# Locating the pressure that yields a desired volume per atom for CsBr (rock salt)

At which pressure does the volume per atom of CsBr (rock salt) reach 39.82 Å³, within 0.30 Å³? We answer this with PBEsol calculations in ABINIT. The accessible settings are restricted to 0, 1, 2 and 3 GPa.

A first calculation at 0 GPa returns 46.49 Å³.

The value obtained so far is too high. It is known that pressure lowers the volume per atom, so the search moves to 1 GPa and obtains 43.50 Å³.

Drawing a straight line through the last two results points to about 2.2 GPa. The run at 2 GPa, closest to this, gives 41.37 Å³.

A straight line through the last two runs reaches the target at about 2.7 GPa. The nearest available setting, 3 GPa, gives 39.73 Å³.

The result is close enough to the target of 39.82 Å³, so no further runs are needed.